# Crystals that contain tantalum: finding a crystal by its formation energy

Among 11 crystals that contain tantalum, find one with a formation energy of −1.91 eV/atom to within 0.08 eV/atom. Each candidate needs its own r2SCAN calculation in VASP 6.6.1.

Earlier calculations give the mean nearest-neighbour distance of each candidate. They are listed below.

```
candidate             mean nearest-neighbour distance (Å)
TaCrWN3 (P3m1)                                     2.1211
TaSi2 (P6_422)                                     2.5668
TaNbC2 (Cm)                                        2.2236
TiTaW6 (Pmmm)                                      2.7470
TaPt7Si8 (Pm)                                      2.4382
TaFePb2O6 (Pmm2)                                   2.0226
TaAlO4 (C2/m)                                      1.8638
Ta2NbN3 (P-62m)                                    2.0918
TaW2 (Fmmm)                                        2.7385
Zr3Ta2Si3 (P6_3/mcm)                               2.7068
TaPb2BiO6 (Pmm2)                                   2.0865
```

Earlier results for crystals that contain tantalum show a pattern. Those with a larger mean nearest-neighbour distance mostly have a higher formation energy. This guides our choice.

The first candidate is TaPt7Si8. Its formation energy comes out at −0.63 eV/atom. Too high. The next candidate should have a smaller mean nearest-neighbour distance. We take TaFePb2O6 (2.0226 Å), which gives −2.05 eV/atom. Drawing a straight line through the last two results suggests a mean nearest-neighbour distance of about 2.0636 Å. Next is TaPb2BiO6, which comes nearest with 2.0865 Å. It returns −1.86 eV/atom. TaPb2BiO6 meets the target with −1.86 eV/atom. The search took three runs.